At which biaxial strain in the (001) plane does AlP (zinc blende) have a minimum optical phonon frequency of 421.47 cm⁻¹? We accept a deviation of 0.90 cm⁻¹. The calculations use PBE in VASP. The available settings are -1.6, -0.8, +0.8 and +1.6 %. No other values can be used.

The first run is at -1.6 %. It gives 433.32 cm⁻¹. The first run used the setting at one end of the range, and its value is too high. Only settings on one side are left. The next run uses -0.8 %. It gives 430.11 cm⁻¹. We draw a straight line through the last two results. It meets the target at about +1.35 %. We run at +1.6 %, the closest setting we have, and get 415.73 cm⁻¹. From the last two runs, a straight line points to about +0.64 %. We use +0.8 %, the nearest available setting. The result is 421.22 cm⁻¹. This lies within the tolerance. The search took four runs.